## Mean nearest-neighbour distance of LaTi2BiO6 (P4/mmm) as a function of pressure

For LaTi2BiO6 (P4/mmm), the pressure is varied until the mean nearest-neighbour distance is within 0.0020 Å of 2.0781 Å. The runs use PBEsol in VASP 6.6.1. Only the following settings can be computed: 0, 4, 8 and 12 GPa.

A first run at 0 GPa yields 2.1149 Å.

The last result is too high. Given that pressure usually brings the atoms closer together, the search moves to 8 GPa. This setting yields 2.0887 Å.

Fitting a straight line to the last two results puts the target near 11.2 GPa. The run is made at 12 GPa, the nearest available setting, giving 2.0771 Å.

With this result the target of 2.0781 Å is met within the tolerance, after three runs in total.